# Selection of a crystal with a given transverse speed of sound from crystals that contain nickel

A transverse speed of sound of 2.716 km/s, within 0.050 km/s, is looked for among 10 crystals that contain nickel. Candidates are calculated singly with SevenNet-0 in SevenNet 0.13.0.

Values of volume per atom, known for each candidate from previous calculations, are summarised in the following table.

\begin{tabular}{lrr}
\hline
candidate & structure & volume per atom (Å³) \\
\hline
Cr5Ni4Pt & P4/mmm & 11.8 \\
MnFeNiPd & P4mm & 13.0 \\
LuNiAg2O4 & C2/m & 14.1 \\
Al3CoNiPt & P4mm & 12.8 \\
MnInNi2 & P4\_2/mmc & 14.1 \\
FeNi2Pt12 & I4/m & 14.8 \\
HfNiSi & half-Heusler & 16.3 \\
Ni2Pt2SiGe3 & Pm & 14.9 \\
FeNi3B4 & Cm & 8.1 \\
Al2NiCu & P3m1 & 13.5 \\
\hline
\end{tabular}

The candidates were chosen with the help of a trend seen in earlier results for crystals that contain nickel: where the volume per atom is larger, the transverse speed of sound is mostly lower.

A first calculation for MnInNi2 yields 1.761 km/s. Since the value is too low, a smaller volume per atom is looked for. Cr5Ni4Pt (11.8 Å³) is chosen and gives 2.708 km/s. This crystal matches the target of 2.716 km/s within the tolerance and is taken as the result of the search.